The task is to find the share of Mg replaced by Zn at which MgO (rock salt) has a static permittivity of 25, to within 1, using calculations with PBEsol in VASP. You are limited to the settings 0, 25, 50, 75 and 100 %, and no runs can be made at values in between.

Our first run is at 0 %, and it comes out at 10. Run one took an extreme setting and fell short. Settings on one side are all that is left. Trying 25 % gives 13. The direction was right, the distance too small. Going on to 75 %, we get 20. We are closer now, but not yet there, so we continue in the same direction to 100 % and obtain 25. That is close enough to the target of 25, and the search stops after four runs.